The task is to find the biaxial strain in the (010) plane that gives Te2H3C4NO (P-1) a density of 3.53 g/cm³, to within 0.01 g/cm³. The runs use r2SCAN+D3(BJ) in the unnamed plane-wave code. Calculations are available only at the following settings: -2, -1, 0, +1 and +2 %.

The first run, at +2 %, gives 3.39 g/cm³.

The value so far is too low. Since stretching a crystal usually lowers its density, the next run moves to +1 %, which gives 3.43 g/cm³.

The last step went the right way but not far enough, so -1 % comes next. It gives 3.52 g/cm³.

That falls within the tolerance, which ends the search. It took three runs in total.